The aim is to find, among 10 crystals of space group R3, one whose longitudinal speed of sound comes to 6.981 km/s, within 0.200 km/s. I ran MACE-MPA-0 in MACE for one candidate at a time. The table below lists the mean nearest-neighbour distance of each candidate, taken from earlier calculations.

\begin{tabular}{lr}
\hline
candidate & mean nearest-neighbour distance (Å) \\
\hline
Al3Ga4InO12 & 1.9209 \\
Ru4Si3Ge & 2.4188 \\
La5ScO9 & 2.2732 \\
CsLiBi2O6 & 2.2055 \\
LaSc3O6 & 2.1104 \\
Mg2NbGeO6 & 1.9741 \\
Ru8Si7Ge & 2.4137 \\
YAl3O6 & 1.9204 \\
LaRuBi2O6 & 2.1650 \\
LuScO3 & 2.1034 \\
\hline
\end{tabular}

I chose candidates using a trend from earlier results for crystals of space group R3. Within this group, a larger mean nearest-neighbour distance is mostly accompanied by a lower longitudinal speed of sound.

The search began with Al3Ga4InO12, which gave a longitudinal speed of sound of 7.617 km/s. Too high. I picked LuScO3 next, with a larger mean nearest-neighbour distance of 2.1034 Å, and obtained 6.228 km/s. A straight line through the last two results puts the target at a mean nearest-neighbour distance of about 2.0045 Å. Of the candidates left, Mg2NbGeO6 comes nearest with 1.9741 Å, and it gave 6.849 km/s. Since this result is within the tolerance, I stopped here. This is the crystal the search was for.